We look for the pressure at which the minimum optical phonon frequency of LaAl3Au (I4mm) reaches 84.54 cm⁻¹, within 0.40 cm⁻¹, using PBEsol in VASP. We can run at 0, 1.5, 3 and 6 GPa only.

A first run at 0 GPa returns 82.08 cm⁻¹. Since the opening run used a limiting setting and its value was too low, only one side is left to try. Running 3 GPa next gives 86.40 cm⁻¹. A straight line through the last two runs reaches the target at about 1.7 GPa. The nearest available setting is 1.5 GPa, which gives 84.29 cm⁻¹. Since this falls within the tolerance, no further run is needed.

Each of the runs just described is listed below, in the order in which it was made.

| pressure (GPa) | min. optical phonon at Γ (cm⁻¹) |
|---|---|
| 0 | 82.08 |
| 3 | 86.40 |
| 1.5 | 84.29 |